We want to find the biaxial strain in the (001) plane that brings the strain normal to the plane of TiSi2 (Fddd) to -0.46 %, give or take 0.05 %, using r2SCAN in the unnamed plane-wave code. Runs can be done at -2, -1, +1 and +2 %, but not at any setting in between or beyond.

The first run, at -2 %, gives 0.47 %. The current result is too high. Given that a crystal that is stretched in a plane usually gets thinner across it, the setting -1 % is the sensible next step, and it yields 0.22 %. From a straight line through the two latest results, the target should be reached at about +1.7 %. Running at +2 %, the nearest option, gives -0.45 %. That falls close enough to -0.46 %, and the search is done.

The table below lists every run described above, in the order in which they were made.

```
strain (%)  normal strain (%)
-2                       0.47
-1                       0.22
2                       -0.45
```